The aim is to find the pressure at which the density of AlCo (CsCl type) reaches 6.927 g/cm³, within 0.020 g/cm³. Calculations with LDA in CP2K are used to answer this. The choice is limited to 0, 3, 6, 9 and 12 GPa, because runs were possible only at these settings.

We start at 0 GPa, which gives 6.581 g/cm³. Up to this point the value was too low. It is known that pressure raises the density, so the search moved to 3 GPa and obtained 6.674 g/cm³. A straight line through the last two runs reaches the target at about 11.2 GPa. The nearest available setting is 12 GPa, which gives 6.932 g/cm³. This is within the tolerance, so the search ended after three runs.